### Finding the right share of P replaced by Sb for the Young's modulus of LiZnP (half-Heusler)

The aim was a Young's modulus of 70.90 GPa for LiZnP (half-Heusler), within 3.00 GPa, by adjusting the share of P replaced by Sb. All runs were PBEsol calculations in VASP. The calculations can only be run at 0, 25, 50, 75 and 100 %.

At 50 %, the starting point, the result was 94.47 GPa. That is above the target. To see which way the value moves, a second run was needed, and at 75 % it gave 82.33 GPa. A straight line through the last two runs reaches the target at about 99 %. The nearest available setting is 100 %, which gave 72.37 GPa. That falls within the tolerance, so no further runs were needed.